### Candidate search for a specified Debye temperature among crystals that contain aluminium

This search looked for a crystal among 14 crystals that contain aluminium whose Debye temperature was 408 K to within 10 K. Each candidate was calculated separately with PET-MAD-S 1.6 in UPET. For each candidate, mean nearest-neighbour distance was available from earlier calculations and is shown here.

| candidate | mean nearest-neighbour distance (Å) |
|---|---|
| AlCuRu2 (Heusler) | 2.565 |
| InAlN2 (R3m) | 1.952 |
| Al5Pd (I4/mcm) | 2.596 |
| Al2Ga2SbAs3 (R3m) | 2.478 |
| AlInSe3 (R32) | 2.599 |
| Al4PN3 (P-43m) | 1.992 |
| Al2CuIr (P4/mmm) | 2.580 |
| Al5Sb2P3 (Cm) | 2.438 |
| Al2GaInSb4 (Amm2) | 2.686 |
| Al2CuAg (P3m1) | 2.643 |
| Al2CuAgTe4 (P1) | 2.594 |
| Al7Ga2InSb6As4 (Pm) | 2.571 |
| NbAlC (R3m) | 2.096 |
| Al2GaIn2P5 (R3m) | 2.400 |

In earlier results for crystals that contain aluminium, a lower Debye temperature was mostly found where the mean nearest-neighbour distance was larger. This trend guided the search.

The first candidate was Al2CuAg, with a Debye temperature of 337 K.

The value was too low. The search moved to a smaller mean nearest-neighbour distance with AlCuRu2 (2.565 Å), which gave 425 K.

A straight line through the last two results put the target at a mean nearest-neighbour distance of about 2.580 Å. Of the remaining candidates, Al2CuIr came nearest, with 2.580 Å, and it gave 410 K.

This crystal was accepted as the one sought, which ended the search.